Among 10 crystals of space group P3m1, the one with a mean nearest-neighbour distance of 2.3867 Å is to be found, to within 0.0200 Å. The candidates are calculated one at a time in UPET 0.3.1 with PET-OMAD-S.

The table below gives the known mean atomic mass of all candidates.

| candidate | mean atomic mass (u) |
|---|---|
| Zn2BeSeS2 | 47.14 |
| ZrHf2CN2 | 81.37 |
| TlAu3IN | 156.03 |
| ZnHgSeS | 94.25 |
| Si2Ge2PbC | 70.11 |
| Al2GaInN4 | 36.82 |
| TiSi5C6 | 21.70 |
| Al2B6AsP7 | 25.66 |
| SiGePbC | 79.98 |
| MgCu3Se2S2 | 54.63 |

Earlier results for crystals of space group P3m1 show that those with a higher mean atomic mass mostly have a larger mean nearest-neighbour distance. This is used to guide the choice of the next candidate.

To begin with, the mean nearest-neighbour distance of Al2GaInN4 is calculated. It is 1.9308 Å. The result lies below the target. For this reason TlAu3IN is taken next, as its mean atomic mass is higher (156.03 u). A value of 2.3749 Å is obtained. A value of 2.3749 Å is found for TlAu3IN, which is close enough to 2.3867 Å. The search ends here, after two runs.